## The pressure required for a target mean nearest-neighbour distance in GaBSbN (P3m1)

We sought the pressure at which the mean nearest-neighbour distance of GaBSbN (P3m1) reaches 1.9822 Å within 0.0009 Å, using r2SCAN+rVV10 calculations in VASP. Calculations are available only at the following settings: 0, 1.5, 3 and 4.5 GPa.

At 1.5 GPa, the calculation gives 1.9873 Å. It is known that pressure usually brings the atoms closer together. As the value so far was too high, the search moved to 3 GPa, where the result was 1.9817 Å.

This agrees with the target of 1.9822 Å within the tolerance, and the search ends after two runs. Interpolated between the runs, exactly 1.9822 Å would be attained at roughly 2.87 GPa.